Searching crystals of space group P4/mmm for a target maximum atomic spin moment

We search 8 crystals of space group P4/mmm for a maximum atomic spin moment of 0.862 μB, within 0.070 μB, calculating one candidate at a time with MS2 in VASP. For each candidate, the density of states near the Fermi level is already known from previous calculations:

| candidate | DOS within 0.2 eV of the Fermi level (states/eV per atom) |
|---|---|
| TaFePb2O6 | 0.127 |
| AgRu | 0.975 |
| ZrCrN2 | 0.326 |
| ZrVN2 | 0.279 |
| Co2AgIr | 0.683 |
| TaRuPb2O6 | 0.223 |
| Ba2NbRuO6 | 0.204 |
| FePd | 0.605 |

Within crystals of space group P4/mmm, earlier results link a higher density of states near the Fermi level to a larger maximum atomic spin moment in most cases. This points the search to the next candidate.

The calculation for FePd, the first candidate, gives 3.049 μB. Since the value exceeds the target, Ba2NbRuO6 follows, with a lower density of states near the Fermi level of 0.204 states/eV per atom. It yields 0.835 μB. Its value matches the target of 0.862 μB within the tolerance, so this is the crystal the search looked for.